## A crystal with a chosen band gap among sheets that contain bromine

Which of 15 sheets that contain bromine has a band gap of 3.111 eV, within 0.200 eV? Each candidate is calculated in turn. The calculations use LDA in VASP.

Each candidate already has a calculated mean nearest-neighbour distance. The values are as follows.

```
candidate   mean nearest-neighbour distance (Å)
CrSBr                                     2.375
TiPbBr6                                   2.542
VCoS2Br2                                  2.304
MgBr2                                     2.635
HgBr2                                     2.612
TiBr3                                     2.527
LuSBr                                     2.639
PbIBr                                     3.054
Mg4I3Br5                                  2.698
Cd2I2BrCl                                 2.755
Cd2Br3Cl                                  2.688
CoRhS2Br2                                 2.304
SbSBr                                     2.738
BiSBr                                     2.807
Cd4IBr5Cl2                                2.706
```

Among sheets that contain bromine, a larger mean nearest-neighbour distance mostly goes with a larger band gap. Earlier results show this. The choice of candidate follows from it.

A first calculation for VCoS2Br2 gives 0.000 eV. The result is below the target. So a crystal with a larger mean nearest-neighbour distance comes next: Cd4IBr5Cl2, at 2.706 Å. It yields 2.978 eV. This crystal is the one sought. The search ends.